Searching crystals that contain oxygen for a chosen band gap

Here we look for a crystal with a band gap of 1.90 eV, within 0.10 eV, among 10 crystals that contain oxygen. One candidate at a time is calculated with LDA using FLEUR. For the geometry, the structures were taken as relaxed earlier with r2SCAN. The mean atomic mass of each candidate is already known, as listed in the table below.

| candidate | structure | mean atomic mass (u) |
|---|---|---|
| Sr2SiO4 | I4/mmm | 38.2 |
| Y2O3 | Ia-3 | 45.2 |
| Sr2ScNbO6 | Fm-3m | 40.9 |
| GeSnO4 | Cmmm | 42.6 |
| SrTiO3 | R-3 | 36.7 |
| AlAgO2 | P6_3/mmc | 41.7 |
| GaCuSn2O6 | R3 | 46.7 |
| Ta2PbBi2O9 | I4/mmm | 80.8 |
| HfPbO3 | P4mm | 86.7 |
| SrCaO2 | P4/mmm | 39.9 |

Among crystals that contain oxygen, those with a higher mean atomic mass have mostly shown a smaller band gap in earlier results. That rule guides the choice here.

We begin with GeSnO4. Its calculated band gap is 0.97 eV.

Because the result is too low, we choose SrTiO3, whose mean atomic mass of 36.7 u is lower. Its result is 3.64 eV.

Using a straight line through the two latest results, the estimate is a mean atomic mass of about 40.5 u. Of the candidates left, Sr2ScNbO6 (40.9 u) is closest, and its result is 2.71 eV.

Because the result is too high, we choose AlAgO2, whose mean atomic mass of 41.7 u is higher. Its result is 1.49 eV.

So far the search has not found a match. From the results and the rule that guided the search, the crystal we want should have a mean atomic mass between 40.9 u and 41.7 u, yet none of the remaining candidates falls in that range. The closest result came from AlAgO2, with 1.49 eV.